Which of 13 crystals that contain niobium has a density of 7.3 g/cm³ within 0.3 g/cm³? Candidates calculated in turn with PBE using GPAW 26.7.0.

Mean atomic mass is available for every candidate:

```
candidate             mean atomic mass (u)
NbWCN (R3m)                          75.69
Ta2Nb2CN3 (P-6m2)                    75.22
NbAlC2 (R-3m)                        35.98
Nb2AsP (Imm2)                        72.93
Ta2NbV2C5 (Imm2)                     61.67
Nb6AuPt (Pm-3)                      118.69
TiNbAlC (P-6m2)                      44.94
NbO2 (rutile)                        41.63
HfTa2NbCo6Ge2 (P3m1)                 94.35
Nb2CN (Imm2)                         52.96
NbSbC2 (P6_3mc)                      59.67
Hf3TaNbMn (R3m)                     144.04
TiTa2NbRu4 (Cmmm)                   113.37
```

For crystals that contain niobium, earlier results give a trend: where the mean atomic mass is higher, the density is mostly higher. The choice of candidates follows this. Start with NbSbC2: 4.9 g/cm³. To bring the result up, HfTa2NbCo6Ge2 is calculated next, with a higher mean atomic mass of 94.35 u. It gives 11.6 g/cm³. From the last two results, linearly, target at mean atomic mass ≈ 72.09 u. Nb2AsP comes closest with 72.93 u and gives 7.2 g/cm³. This crystal fits. No further candidates checked.